To find the biaxial strain in the (0001) plane that gives MoP (NiAs type) a mean nearest-neighbour distance of 2.4687 Å within 0.0006 Å, I ran SevenNet-l3i5 calculations in SevenNet 0.13.0. Runs are possible only at 0, +1, +2 and +3 %.

The first run, at 0 %, gives 2.4649 Å.

The value so far is too low. Since stretching a crystal usually moves its atoms apart, the next run was +1 %, which gave 2.4671 Å.

Drawing a straight line through the last two results puts the target near +1.7 %. I ran the nearest setting, +2 %, and got 2.4700 Å.

No setting reaches the target of 2.4687 Å within the tolerance. The target lies between the results for +1 % and +2 %, which are neighbouring settings, but neither result is close enough. The closest is +2 %, at 2.4700 Å. A straight line between the two results reaches 2.4687 Å at about +1.6 %.